Which of 11 crystals of four elements has a minimum direct gap of 1.337 eV, within 0.040 eV? Calculations with r2SCAN+D3(BJ) in VASP, one candidate at a time, can find out.

The mean atomic mass of every candidate is already known and is listed below.

```
candidate    structure  mean atomic mass (u)
Ga2In2Se3S          Cm                  79.8
Ga4In4Se7S          Pm                  82.7
AuSbP2Se6           C2                  85.5
BaCuSeF         P4/nmm                  74.7
Mo4Te3SeS4          Pm                  81.2
BiSbTe2Se          R3m                 133.0
ZrHf2Se2S4        C2/m                  81.6
Bi3SbTe5S           Cm                 141.9
WMo3Se2S6         Imm2                  68.5
Ga3In3Se4S2         Cm                  77.8
GaInSeS         P6_3mc                  73.9
```

Earlier results for crystals of four elements show that those with a higher mean atomic mass mostly have a smaller minimum direct gap, which helps guide the choice.

The first candidate is ZrHf2Se2S4, and its minimum direct gap comes out as 1.176 eV. To bring the value up, a crystal with a lower mean atomic mass is chosen: GaInSeS, at 73.9 u. It gives 1.330 eV. This is the crystal the search was looking for, found after two runs.